The question here is which biaxial strain in the (001) plane brings the volume per atom of ZrHfGe2O8 (I-4) to 10.44 Å³, with a tolerance of 0.01 Å³. The runs were done with PBE in GPAW. Keep in mind that runs can be done only at -2.25, -1.5, -0.75 and 0 %.

Our first run is at -0.75 %. It yields 10.61 Å³. Because stretching a crystal usually gives it more volume, a value that is too high calls for -2.25 % next. This run gives 10.44 Å³. That is within the tolerance, which ends the search after two runs.